# The elastic constant C12 of crystals that contain indium: a search for a target value

Which of 14 crystals that contain indium has an elastic constant C12 of 113.76 GPa, within 5.00 GPa? To find out, the elastic constant C12 is calculated for one candidate at a time with MACE-MPA-0+D3(BJ) in MACE 0.3.16.

From earlier calculations, we know the volume per atom of each candidate. The values are collected in the table below.

| candidate | structure | volume per atom (Å³) |
|---|---|---|
| BaNaIn3P4 | P-43m | 28.9 |
| In5Sb2AsP2 | R3m | 29.8 |
| In4SbAs2P | P3m1 | 29.4 |
| Ga4InP5 | R3m | 21.4 |
| Sc2AlInO6 | R3 | 11.1 |
| ScGa2InO6 | P-3m1 | 11.5 |
| Sc3Al2Ga2InO12 | R3 | 10.4 |
| GaIn3Te4 | P3m1 | 33.8 |
| AlInP2 | P-4m2 | 22.9 |
| In2SbP | P-4m2 | 30.1 |
| In4I3Cl | P3m1 | 37.5 |
| GaInTeSe | P-6m2 | 29.6 |
| MgZnIn4O8 | F-43m | 12.9 |
| AlIn7Te2Se3S3 | P3m1 | 29.3 |

The choice of candidates is guided by what earlier results show for crystals that contain indium, namely that those with a larger volume per atom mostly have a lower elastic constant C12.

The search begins with BaNaIn3P4, which yields 40.45 GPa.

The result falls short of the target. We therefore choose ScGa2InO6, with its smaller volume per atom of 11.5 Å³, and the calculation gives 139.91 GPa.

If the last two results are joined by a straight line, the target falls at a volume per atom of about 16.1 Å³. The nearest candidate still available is MgZnIn4O8, at 12.9 Å³, with a result of 110.35 GPa.

With that, the search is over, since this crystal matches the target within the tolerance after three runs.